The ionisation energy across films with (001) faces: a search for one value

Among 12 films with (001) faces, we look for one with an ionisation energy of 1.75 eV, within 0.10 eV. We calculate candidates one by one with r2SCAN in VASP 6.6.1.

The table lists the band gap of every candidate, taken from earlier calculations.

| candidate | crystal structure | film | band gap (eV) |
|---|---|---|---|
| SrWO4(001) | I4_1/a | 8.9 Å | 4.82 |
| NbAlO4(001) | C2/m | 12.3 Å | 3.71 |
| SnO2(001) | Pbcn | 5.2 Å | 1.44 |
| KTcO4(001) | I4_1/a | 12.6 Å | 3.74 |
| BaMoS4(001) | I4_1/a | 4.1 Å | 1.99 |
| ThGeO4(001) | I4_1/a | 8.6 Å | 4.50 |
| SiGe2(001) | C2/c | 16.2 Å, H-capped | 1.05 |
| CaSe(001) | rock salt | 14.7 Å | 2.64 |
| InAlN2(001) | – | 8 Å, In at the surface | 0.33 |
| RuSe2(001) | Pa-3 | 9.0 Å | 0.83 |
| CsI3(001) | Pnma | 5.2 Å | 2.35 |
| AlGaS3(001) | C2/m | 20.3 Å | 1.86 |

Earlier results for films with (001) faces show that those with a larger band gap mostly have a higher ionisation energy. We use this to guide the choice.

We begin the search with SrWO4(001) and obtain 7.56 eV. Too high. A smaller band gap should help, so we try InAlN2(001) (0.33 eV) and get 1.80 eV. This crystal meets the requirement, and we end the search.